This section describes a search among 9 crystals that contain iron for a net spin moment per atom of 0.210 μB, allowing 0.040 μB. Candidates are calculated one at a time with revPBE in GPAW. Before these calculations, the structures were relaxed with a different method, PBE.

The table below lists the density of states near the Fermi level of each candidate, as known from earlier calculations.

\begin{tabular}{lrr}
\hline
candidate & structure & DOS within 0.2 eV of the Fermi level (states/eV per atom) \\
\hline
Fe2CoSi & P4/mmm & 0.8 \\
InFe2Co & P4/mmm & 0.8 \\
BiFeO3 & R3c & 0.6 \\
FeCo2Pd & P4mm & 0.8 \\
ZnFe2Co & P4/mmm & 0.5 \\
ZrFePb2O6 & Fm-3m & 0.4 \\
MnFeNi2 & P4/mmm & 0.8 \\
MnFeCo2 & Cmm2 & 1.3 \\
FeCo2Ni & P4mm & 0.8 \\
\hline
\end{tabular}

To guide the choice, we rely on earlier results for crystals that contain iron: in these, a higher density of states near the Fermi level is mostly found together with a larger net spin moment per atom.

We begin with ZnFe2Co, whose net spin moment per atom comes out at 1.663 μB. The result lies above the target, and we therefore turn to a crystal with a lower density of states near the Fermi level: ZrFePb2O6, whose density of states near the Fermi level is 0.4 states/eV per atom. It gives 0.200 μB. This is close enough to the target of 0.210 μB, so this is the crystal we set out to find.